The task in this entry is to find the strain along [0001] under uniaxial stress at which the volume per atom of ErSi2 (P6/mmm) comes to 17.669 Å³, with a tolerance of 0.020 Å³. I use PBEsol in VASP. I can only run calculations at the following settings: -2, -1, 0, +1 and +2 %.

At 0 % the result is 17.742 Å³. With the value too high at this point, I use the fact that stretching a crystal usually gives it more volume. Accordingly I run −2 % next, which gives 17.538 Å³. The linear estimate through the last two points is −0.7 %. Taking the nearest available setting, −1 %, I obtain 17.664 Å³. This is within the tolerance, so I stop here.